# Lattice parameter a of TiPtTe2Se2 (P-3m1) as a function of pressure, and where it meets the target

For TiPtTe2Se2 (P-3m1), the aim is to find the pressure at which the lattice parameter a becomes 3.8068 Å, within 0.0030 Å. This was done with rev-vdW-DF2, using VASP. Keep in mind that we can run it at 0, 1, 2, 3 and 4 GPa, and at no other setting.

At 0 GPa, the first calculation gave 3.8226 Å. Up to now the value is too high. It is known that pressure usually shortens the lattice parameters. Following that, the search moves on to 2 GPa, where the result is 3.7899 Å. Drawing a straight line through the last two results puts the target at roughly 1.0 GPa. The closest setting I could use was 1 GPa, and it gave 3.8062 Å. That meets the target within the tolerance, so there was no need to go further. In all, the search used three runs.